Target phonon-limited resistivity at 300 K for TiB2 (P6/mmm) and the strain along [1-100] under uniaxial stress that yields it

Search for TiB2 (P6/mmm): at what strain along [1-100] under uniaxial stress is the phonon-limited resistivity at 300 K equal to 6.71 μΩ cm, within 0.05 μΩ cm? Each run is a PBEsol calculation in the unnamed plane-wave code. Runs are available only at -2.4, -1.2, 0, +1.2 and +2.4 %.

Starting at 0 % gives 6.45 μΩ cm. This is below the target. To find the direction, a second run is made at +1.2 %. It gives 6.72 μΩ cm. This meets the target of 6.71 μΩ cm. No further runs.